The question is which of 10 crystals with the half-Heusler structure has a Fermi velocity of 3.081 ×10⁵ m/s, within 0.300 ×10⁵ m/s. We calculate the Fermi velocity with MS2 in GPAW, one candidate at a time. Just so it's clear, the relaxation of the structures was done earlier, with PBEsol.

What we already know for every candidate is the mean atomic mass, listed here.

| candidate | mean atomic mass (u) |
|---|---|
| TiNiSb | 76 |
| CdAgSb | 114 |
| NbNiSi | 60 |
| CoMoSi | 61 |
| CdHgSb | 145 |
| CdCuSb | 99 |
| CdAuSb | 144 |
| IrMoSi | 105 |
| VNiSi | 46 |
| TaNiSi | 89 |

Among crystals with the half-Heusler structure, a higher mean atomic mass has mostly gone with a higher Fermi velocity in earlier results, so we can use the mean atomic mass as a guide.

Let's begin with VNiSi. Its Fermi velocity is 1.791 ×10⁵ m/s. We're under the target, so the next candidate should have a higher mean atomic mass. NbNiSi has 60 u, and it comes out at 3.370 ×10⁵ m/s. That meets the target of 3.081 ×10⁵ m/s within the tolerance, so this crystal is the answer. The search took two runs.